Among 15 crystals that contain calcium, I looked for one with a shear modulus of 71.9 GPa (within 4.0 GPa), calculating candidates one by one with PBE in VASP 6.6.1. The table below gives the formation energy of the candidates, taken from earlier calculations.

| candidate | formation energy (eV/atom) |
|---|---|
| CaAl2 (cubic Laves) | -0.333 |
| CaSnBi2O6 (R-3) | -1.715 |
| CsRbCaZnBr6 (F-43m) | -1.649 |
| NaCaLaI6 (P312) | -1.600 |
| K5SrCaP3 (I-4m2) | -0.505 |
| Ca2TaAlO6 (P4/mmm) | -3.003 |
| Ca6SbAsN2 (Fm-3m) | -1.091 |
| CaZnO2 (P-6m2) | -2.032 |
| CaMg2As2 (P-3m1) | -0.946 |
| Ca2NCl (P-3m1) | -1.510 |
| Ca4SnPbO8 (P2/m) | -2.323 |
| Cs2Ca2Br5Cl (I4/mmm) | -2.115 |
| CaTa2O6 (Fm-3m) | -2.936 |
| BaCa2AsP (P4mm) | -1.034 |
| Ca2GeO4 (Pbam) | -2.454 |

Earlier results for crystals that contain calcium show that those with a higher formation energy mostly have a lower shear modulus, and this is used to guide the choice of candidates. Starting with NaCaLaI6, the result is 7.1 GPa. Too low, so Ca2TaAlO6 was next, as its formation energy of -3.003 eV/atom is lower. The result was 102.9 GPa. Draw a straight line through the last two points. It reaches the target at a formation energy of roughly -2.549 eV/atom. Ca2GeO4, at -2.454 eV/atom, is the closest match left. It gives 70.1 GPa. The search ends with Ca2GeO4, whose result of 70.1 GPa meets the target.